Search over share of Tl replaced by In for a prescribed mean nearest-neighbour distance of Tl3SbS4 (I-43m)

This section describes a search for the share of Tl replaced by In at which the calculated mean nearest-neighbour distance of Tl3SbS4 (I-43m) equals 2.6794 Å within 0.0010 Å. All runs used PBE as implemented in VASP. Runs are available at 0, 33.3, 66.7 and 100 % and at no other settings.

The initial setting of 100 % results in 2.6758 Å.

An undershoot at the very first run, which used the outermost setting, leaves a single direction open. Moving one step in that direction, to 66.7 %, gives 2.6823 Å. Although the target of 2.6794 Å is bracketed by the results for the adjacent settings 66.7 % and 100 %, both lie outside the tolerance. Of the two, 66.7 % gives the closer value, 2.6823 Å. Linear interpolation suggests that the target would be reached at roughly 82 %.